Goal: a lattice parameter a of 5.621 Å for YSc5N6 (P2/m), within 0.009 Å, set by share of Sc replaced by Al. All runs are PBE calculations in VASP. Only the following settings are available for runs: 0, 20, 60 and 100 %.

A first calculation at 100 % yields 5.207 Å. The opening run at the end of the available range fell short of the target. With one side excluded, 20 % is tried next. It gives 5.600 Å. The last step went the right way but not far enough. The next run, at 0 %, gives 5.622 Å. That meets the target within the tolerance. The search stops here after three runs. Between the runs, interpolation gives about 0.9 % for exactly 5.621 Å.

The table gives every run from the preceding steps, ordered as they were performed.

| share replaced (%) | a (Å) |
|---|---|
| 100 | 5.207 |
| 20 | 5.600 |
| 0 | 5.622 |